To find the biaxial strain in its plane giving GaIn3Se4 (single layer) a minimum direct gap of 1.108 eV (tolerance 0.030 eV), a series of PBEsol calculations was run in GPAW. Runs are limited to 0, +1, +2 and +4 %.

The first run, at 0 %, gives 1.778 eV. Because the first run was made at an end setting and gave a value above the target, the search can continue on one side only. The next run uses +1 % and gives 1.593 eV.

A straight line through the last two points meets the target at about +3.6 %, so the next run is at +4 %, the nearest available setting. It gives 1.094 eV. This meets the target of 1.108 eV within the tolerance, and the search stops here.